The question was at which biaxial strain in the (001) plane the density of Ta3Mo (P4/mmm) would reach 15.785 g/cm³, within 0.010 g/cm³. Calculations with PET-OMAD-S in UPET 0.3.1 were used to answer it. Only the settings -2.25, -1.5, -0.75 and 0 % were open to calculation.

A first run was made at -2.25 %. It gave 15.895 g/cm³.

The current result was too high. As stretching a crystal usually lowers its density, the setting was moved to -0.75 %, where the value came out at 15.709 g/cm³.

By a linear estimate through the last two points, the target lay at about -1.36 %. At -1.5 %, the nearest setting that could be used, the result was 15.792 g/cm³.

It fell within the tolerance, so the search stopped at this point.